# Using the biaxial strain in the (010) plane to reach a target maximum zone-centre phonon frequency without LO shift for SiSn (Fmmm)

The task: find the biaxial strain in the (010) plane at which SiSn (Fmmm) has a maximum zone-centre phonon frequency without LO shift of 432.75 cm⁻¹, give or take 2.00 cm⁻¹. Calculations with PET-OMat-S, run in UPET 0.3.1, will answer it. For this question, the allowed settings are -3.6, -2.4, -1.2 and 0 %. A run at any other setting is not possible.

Starting at 0 %, the result is 404.07 cm⁻¹.

Because we started at an extreme setting and the result was too low, there is only one direction left to go. Next comes −2.4 %, which gives 432.25 cm⁻¹.

Here the result matches the target of 432.75 cm⁻¹ within the tolerance, and the search ends.